Searching crystals of space group P4/mmm that contain sulfur for a target density

We look for a crystal with a density of 3.39 g/cm³, give or take 0.10 g/cm³, among 10 crystals of space group P4/mmm that contain sulfur. Each candidate is calculated in turn with PBE in VASP 6.6.1. Each candidate's mean atomic mass is already available and is shown in the table.

```json
[
  {"candidate": "Ga2PdS2", "mean atomic mass (u)": 62.00},
  {"candidate": "CsHgS", "mean atomic mass (u)": 121.85},
  {"candidate": "RbSnS", "mean atomic mass (u)": 78.75},
  {"candidate": "TlS2", "mean atomic mass (u)": 89.50},
  {"candidate": "Be3S2", "mean atomic mass (u)": 18.23},
  {"candidate": "RuS2", "mean atomic mass (u)": 55.06},
  {"candidate": "Be2S", "mean atomic mass (u)": 16.69},
  {"candidate": "CsLiGe2S4", "mean atomic mass (u)": 51.67},
  {"candidate": "InCdS2O", "mean atomic mass (u)": 61.47},
  {"candidate": "MgCdS", "mean atomic mass (u)": 56.26}
]
```

In crystals of space group P4/mmm that contain sulfur, as earlier results show, the density is mostly higher when the mean atomic mass is higher. This served as our guide in the search.

The first candidate is Ga2PdS2, and its density comes out as 4.32 g/cm³. To bring the value down, we take CsLiGe2S4, which has a lower mean atomic mass (51.67 u). This gives 3.35 g/cm³. That matches the target of 3.39 g/cm³, and the search stops after two runs.